## A search over the pressure for a target lattice parameter c of GaAlAs2 (P3m1)

We seek the pressure at which GaAlAs2 (P3m1) has a lattice parameter c of 6.539 Å. A deviation of 0.009 Å is accepted. The lattice parameter c is calculated with PBEsol, using GPAW 26.7.0. The choice of setting is limited. A run can be made at 0, 2, 4 and 8 GPa only.

The first run, at 0 GPa, gives 6.600 Å. The current value is too high. We recall that pressure usually shortens the lattice parameters. This points to 2 GPa as the next setting, and the calculation gives 6.544 Å. The target of 6.539 Å is thus met. The search required two runs.